## Finding the biaxial strain in the (0001) plane that gives Al2SbAs (R3m) the wanted minimum direct gap

The aim was to find the biaxial strain in the (0001) plane at which Al2SbAs (R3m) has a minimum direct gap of 1.01 eV, to within 0.01 eV, using HSE06@PBE calculations in GPAW. The geometries used here come from earlier relaxations with PBEsol. Calculations are available only at -0.5, 0, +0.5 and +1 %, so the answer is limited to these settings.

Starting at 0 %, we obtain 1.08 eV. Since the value is too high and one run cannot tell which way to go, we checked -0.5 % as well and found 1.11 eV. From a straight line through the two latest points, the target should lie at about +1.17 %. The closest setting, +1 %, gives 1.01 eV. This is within the tolerance, which ends the search after three runs.